Finding the strain along [100] under uniaxial stress that gives YAl2Ga4InN8 (Pm) a target density

At what strain along [100] under uniaxial stress does YAl2Ga4InN8 (Pm) reach a density of 5.380 g/cm³, to within 0.006 g/cm³? To find out, we run PET-MAD-S 1.6 calculations in UPET at several settings. You can choose from -2.4, -1.2, 0, +1.2 and +2.4 %. Other settings cannot be run.

At 0 %, the first calculation comes out at 5.432 g/cm³. The current result is too high. It is known that stretching a crystal usually lowers its density, so the search continues with +1.2 %. This gives 5.405 g/cm³.

A straight line through the last two runs reaches the target at about +2.3 %. The nearest available setting is +2.4 %, which gives 5.378 g/cm³. This meets the target within the tolerance. The search took three runs in total.